The target is a lattice parameter b of 22.16 Å (within 0.04 Å) for GaSe (single layer). Calculations with PET-OMat-S in UPET 0.3.1 locate the required share of Se replaced by S. The accessible settings are limited to 0, 16.7, 66.7, 83.3 and 100 %.

At 0 %, the initial calculation yields 22.63 Å.

Starting from the outermost setting produced a result that was too high. This leaves one side of the range, and 66.7 % is tried next, giving 22.15 Å.

This lies within the tolerance of the target, so the search ends after two runs.